We want the strain along [001] under uniaxial stress that brings the density of Nb2O5 (C2/m) to 4.59 g/cm³, to within 0.01 g/cm³. Calculations with HSE06 in VASP 6.6.1 are used to find it. The available settings are -1.2, 0, +1.2 and +2.4 %. Calculations at any other setting cannot be requested.

A first run at 0 % yields 4.55 g/cm³. The next run uses -1.2 %. It was chosen because the value so far is too low and because stretching a crystal usually lowers its density. The result is 4.59 g/cm³. The result is within the tolerance, which ends the search.